Calculations with LDA in VASP 6.6.1, done one candidate at a time, are used to find which of 8 films with (001) faces that contain oxygen has an electron affinity of 5.868 eV within 0.050 eV. The crystal structures had been relaxed with PBEsol before these calculations. Earlier calculations give the band gap of each candidate, as listed below.

| candidate | crystal structure | film | band gap (eV) |
|---|---|---|---|
| HfO2(001) | rutile | 6.4 Å | 4.12 |
| Si3GeO8(001) | Immm | 9.1 Å | 2.14 |
| TaAlTeO3(001) | – | 10 Å, Te at the surface | 0.18 |
| SiO2(001) | P4_12_12 | 5.3 Å | 3.30 |
| SiGeO4(001) | P-42_1m | 11.2 Å | 0.89 |
| Ti3SeO5(001) | – | 14 Å, Se at the surface | 1.49 |
| MgTa2O6(001) | P4_2/mnm | 9.2 Å | 2.49 |
| CaMoO4(001) | – | 8 Å, O at the surface | 3.30 |

For films with (001) faces that contain oxygen, earlier results show that the electron affinity is mostly smaller where the band gap is larger. This rule guides which candidate comes next. SiO2(001) comes first. Its electron affinity is 4.654 eV. The value is below the target. A candidate with a smaller band gap, Ti3SeO5(001) at 1.49 eV, gives 5.337 eV. Since the result falls short of the target, SiGeO4(001) follows, its band gap being smaller at 0.89 eV. The result is 5.864 eV. This crystal matches the target of 5.868 eV and is the one that was looked for. The search ends after three runs.